We want to know at what biaxial strain in the (11-20) plane the minimum direct gap of YAl3Ga2N6 (P3m1) comes to 3.30 eV, give or take 0.04 eV. To find out, we run GLLB-SC in GPAW 26.7.0. The crystal structures had been relaxed with PBE before these calculations. The available settings are 0, +1, +2 and +3 %. Nothing in between can be computed.

The first run, at 0 %, gives 3.66 eV. The first run, at the outermost setting, gave a value that is too high. With that, the search can only move in one direction. Next comes +1 %, with a result of 3.55 eV. From the last two runs, a linear estimate puts the target at roughly +3.3 %. We run at +3 %, as close as we can get, and obtain 3.21 eV. The runs at +1 % and +3 % bracket the target. We go to +2 %, between them, and get 3.41 eV. Between +2 % and +3 % there is no further setting to try, and neither of them lands within the tolerance of the target. Of the two, +3 % comes closest with 3.21 eV. If we draw a straight line between the results, 3.30 eV is reached at about +2.6 %.